This search looks for the biaxial strain in the (010) plane at which the density of Al2O3 (Pna2_1) equals 3.716 g/cm³, with a tolerance of 0.010 g/cm³. The calculations are done with PET-OMat-S in UPET. The accessible settings are limited to -2.4, -1.2, 0, +1.2 and +2.4 %.

A first calculation at -2.4 % yields 3.763 g/cm³. So far the result is too high. It is known that stretching a crystal usually lowers its density. The search therefore moves to -1.2 %, which gives 3.712 g/cm³. This meets the tolerance. The search is complete.